Here we search for the share of S replaced by Se that gives ZnCd4S5 (Cm) a Young's modulus of 88.83 GPa, within 0.40 GPa, using Stillinger-Weber in LAMMPS 22 Jul 2025. Keep in mind that runs can be done at 0, 20, 60, 80 and 100 % and nowhere in between.

At 60 %, the first result is 87.96 GPa.
We are too low, and a single run says nothing about the direction. So we also run at 0 %, which gives 92.84 GPa.
The runs at 0 % and 60 % lie on either side of the target, so we go to 20 % between them and get 88.97 GPa.
That is close enough to the target of 88.83 GPa, and we are done after three runs.